Using VASP with LAK, runs at several values of the pressure are made until the Fermi velocity of AlNi2Ag (F-43m) is within 0.020 ×10⁵ m/s of 5.899 ×10⁵ m/s. Runs are available only at the following settings: 0, 3, 6 and 12 GPa.

The first run, at 6 GPa, gives 5.739 ×10⁵ m/s. The value is below the target, and a single run cannot tell the direction. A second run at 3 GPa gives 5.649 ×10⁵ m/s. A linear estimate based on the last two runs suggests 11.3 GPa. Since 12 GPa is the nearest setting available, that is where the next run goes. It gives 5.905 ×10⁵ m/s. This is close enough to 5.899 ×10⁵ m/s, so no further runs are needed.